This section searches 11 crystals that contain oxygen for a band gap of 1.545 eV, with a tolerance of 0.100 eV. The band gap of each candidate is computed in turn with GPAW at the PBEsol+D3 level. The table below lists the mean nearest-neighbour distance of each candidate, taken from earlier calculations.

| candidate | structure | mean nearest-neighbour distance (Å) |
|---|---|---|
| Si2N2O | Cmc2_1 | 1.6758 |
| ZnAl2O4 | spinel | 1.9213 |
| CaCdSn2O6 | R3 | 2.0876 |
| AlO | I4/mmm | 1.9262 |
| LaAlO3 | cubic perovskite | 2.0381 |
| ZnO | zinc blende | 1.9637 |
| Ba3PbO | Pm-3m | 2.9229 |
| KAuSeO6 | P312 | 1.9329 |
| SO3 | R-3c | 1.6774 |
| MgZnO2 | P4/mmm | 2.1064 |
| LaGaO3 | cubic perovskite | 2.1021 |

For crystals that contain oxygen, earlier results indicate that the band gap is mostly smaller when the mean nearest-neighbour distance is larger. This rule guided the next choice.

The first calculation is for CaCdSn2O6 and gives 1.957 eV. Since the value is too high, the next candidate should have a larger mean nearest-neighbour distance. MgZnO2 (2.1064 Å) is chosen and gives 1.644 eV. With this result the search is complete: this crystal is the one required.